Which of the crystals of space group Fd-3m that contain indium has the wanted volume per atom

This record follows a search through 9 crystals of space group Fd-3m that contain indium for a volume per atom of 20.530 Å³, within 0.600 Å³. Each candidate is calculated in turn with PBE, using VASP. The mean atomic mass of each candidate is already known and is listed below.

\begin{tabular}{lr}
\hline
candidate & mean atomic mass (u) \\
\hline
In2Ge2O7 & 44.3 \\
Na3MnIn2 & 58.9 \\
NbV3In2B & 69.5 \\
NaIn & 68.9 \\
AlIn & 70.9 \\
In2Si2O7 & 36.2 \\
In2Sn2O7 & 52.6 \\
In3Co2Si & 81.7 \\
LiIn & 60.9 \\
\hline
\end{tabular}

We rely on a trend seen in earlier results for crystals of space group Fd-3m that contain indium. Those with a higher mean atomic mass mostly have a larger volume per atom.

1. For the first candidate, In2Si2O7, the volume per atom comes out as 9.873 Å³.
2. Since the value falls short of the target, LiIn was taken next because of its higher mean atomic mass of 60.9 u. The result is 20.512 Å³.

The search therefore ends with this crystal.